Which of 10 crystals of space group P3m1 has a minimum direct gap of 2.1 eV, within 0.1 eV? The minimum direct gap is calculated with r2SCAN+D3(BJ) in GPAW 26.7.0, one candidate at a time.

For each candidate, the mean nearest-neighbour distance comes from earlier calculations. They are listed below.

```
candidate  mean nearest-neighbour distance (Å)
BiSbTe3                                   3.06
MgCd2Se3                                  2.60
In3AsP2                                   2.56
TiSn2Se5S                                 2.63
SnAsBr                                    2.76
Al2AsP                                    2.39
ZnBeS2                                    2.16
MgGeN2                                    1.87
Cd2HgSe3                                  2.64
Ga3AlAs4                                  2.45
```

The choice of candidates draws on a trend seen in crystals of space group P3m1. There, a larger mean nearest-neighbour distance mostly goes with a smaller minimum direct gap.

The first candidate is ZnBeS2. Its minimum direct gap comes out at 3.9 eV. The result is too high. The next pick is Cd2HgSe3, with a larger mean nearest-neighbour distance of 2.64 Å. It returns 0.4 eV. A straight line through the last two results puts the target at a mean nearest-neighbour distance of about 2.41 Å. Of the candidates left, Al2AsP comes nearest, at 2.39 Å. It gives 2.5 eV. Drawing a straight line through the last two results suggests a mean nearest-neighbour distance of about 2.44 Å. Next is Ga3AlAs4, which comes nearest with 2.45 Å. It returns 1.2 eV. What the search needed was a crystal with a mean nearest-neighbour distance between 2.39 Å and 2.45 Å. Both the results so far and the rule guiding the search point to that range. Among the candidates not yet tried, none lies inside it. Al2AsP came nearest, with 2.5 eV.